The question is at which thickness of a hydrogen-capped film with (110) faces the electron affinity of SiGe (zinc blende) reaches 2.606 eV, within 0.030 eV. I answer it with HSEsol calculations in VASP. All structures used here had first been relaxed with PBEsol. The set of settings I can compute is fixed to 3.9, 5.9, 7.9 and 9.8 Å, and no other setting can be checked.

I start at 5.9 Å. The result is 3.006 eV. The result exceeds the target. To see which way to move, I make a second run at 9.8 Å, which gives 3.298 eV.

I reverse the direction and run at 3.9 Å. It yields 2.617 eV. This is within the tolerance, so I stop here.

The following table records each of the runs above, in the order in which they were made.

| thickness (Å) | electron affinity (eV) |
|---|---|
| 5.9 | 3.006 |
| 9.8 | 3.298 |
| 3.9 | 2.617 |